Tuning the lattice parameter c of CaCu5 (P6/mmm) by share of Cu replaced by Zn

To pin down the share of Cu replaced by Zn at which CaCu5 (P6/mmm) had a lattice parameter c of 4.068 Å, within 0.005 Å, a series of MACE-MPA-0 runs was made in MACE. Only a fixed set of settings was available for the simulations: 0, 20, 60, 80 and 100 %.

At 20 %, the starting point, the result was 4.082 Å. Too high, and with only one point the direction was unknown. A second run at 80 % gave 4.223 Å. Since the last step had gone the wrong way, a run at 0 %, on the opposite side, followed. It gave 4.070 Å. The value was within the tolerance of the target, which ended the search after three runs.